At which share of Si replaced by Sn does the volume per atom of Mg2Si (antifluorite) come to 25.5 Å³? We accept results within 0.2 Å³. The calculations use PET-OMAD-S in UPET. Only the following settings are possible for the runs: 0, 25, 50, 75 and 100 %.

We start at 75 %. The result is 24.4 Å³. The value is too low. With only one run, we do not know which direction helps. We try 25 % next and get 22.1 Å³.

A straight line through the last two runs reaches the target at about 99 %. The nearest setting we can use is 100 %. It gives 25.5 Å³. So the target of 25.5 Å³ is met within the tolerance. It took three runs.